The task is set for HfVCN (P4/mmm). At which biaxial strain in the (001) plane does its density come to 9.79 g/cm³, within 0.03 g/cm³? Calculations with PBE in VASP 6.6.1 are used to answer this. Available settings: -2, -1, 0, +1 and +2 %. No other settings can be run.

At 0 %, a first value of 9.86 g/cm³ is obtained.

+1 % is chosen next. The reason is that the current value is too high and stretching a crystal usually lowers its density. The run at +1 % gives 9.70 g/cm³. The target of 9.79 g/cm³ is bracketed by 0 % and +1 %. These settings are neighbours, so nothing lies between them. Neither result is within the tolerance. 0 % gives the closest value, 9.86 g/cm³. The estimate from a straight line between the two is about +0.4 %.